Search across 11 crystals of two elements. Target longitudinal speed of sound: 5.389 km/s ± 0.100 km/s. Each candidate is run with PBEsol in the unnamed code.

Candidates with their known mean atomic mass:

| candidate | mean atomic mass (u) |
|---|---|
| Nb3W2 (Fmmm) | 129.28 |
| CrPt4 (I4/m) | 166.46 |
| AuPt (WC type) | 196.03 |
| ScS (NiAs type) | 38.51 |
| NbIr (P4/mmm) | 142.56 |
| Ni8W (I4/mmm) | 72.60 |
| Al2O3 (R-3) | 20.39 |
| AuPd (P4/mmm) | 151.69 |
| Zn3Pt (P-6m2) | 97.81 |
| Cd2Si (antifluorite) | 84.30 |
| ScSe (rock salt) | 61.96 |

Among crystals of two elements, earlier results link a higher mean atomic mass to a lower longitudinal speed of sound in most cases. The search uses this to pick the next candidate.

Run 1, CrPt4: 4.638 km/s.

Result too low. Next candidate NbIr, mean atomic mass 142.56 u, lower than before. Result 5.373 km/s.

This crystal is the one the search was looking for.